There are 11 crystals that contain nickel to choose from. We want one whose basal-plane thermal expansion coefficient at 300 K is 8.9 ×10⁻⁶/K, within 0.4 ×10⁻⁶/K, and we calculate one candidate at a time with PBEsol in VASP 6.6.1.

Earlier calculations provide a useful starting point. The table lists the shear modulus of every candidate.

| candidate | structure | shear modulus (GPa) |
|---|---|---|
| NiCuSb2 | P-3m1 | 44.2 |
| AlNi | WC type | 77.2 |
| AlNiCu | P3m1 | 58.5 |
| NiRu | R-3m | 143.2 |
| InNi | P6/mmm | 57.5 |
| NiAs | NiAs type | 53.5 |
| VNi3 | I4/mmm | 113.1 |
| Al3Ni | P-6m2 | 26.0 |
| NiIrRu2 | P-6m2 | 149.2 |
| Al2NiRu | P4/mmm | 108.8 |
| Al2Ni | P-3m1 | 53.4 |

Among crystals that contain nickel, a higher shear modulus has mostly gone with a smaller basal-plane thermal expansion coefficient at 300 K in earlier results. This helps us decide which candidate to try.

First in line is InNi. The calculated basal-plane thermal expansion coefficient at 300 K is 11.0 ×10⁻⁶/K. We are above the target, so the next crystal should have a higher shear modulus. AlNiCu fits, with 58.5 GPa, and gives 18.1 ×10⁻⁶/K. The result for AlNiCu moved away from the target, against the rule of thumb. So the shear modulus is not all that matters. The search goes on. We are above the target, so the next crystal should have a higher shear modulus. NiIrRu2 fits, with 149.2 GPa, and gives 6.3 ×10⁻⁶/K. Following the straight line through the last two results leads to a shear modulus near 129.2 GPa. The best match left is NiRu, at 143.2 GPa. Its value is 9.0 ×10⁻⁶/K. The result lies within the tolerance, so we have found the crystal we wanted after four runs.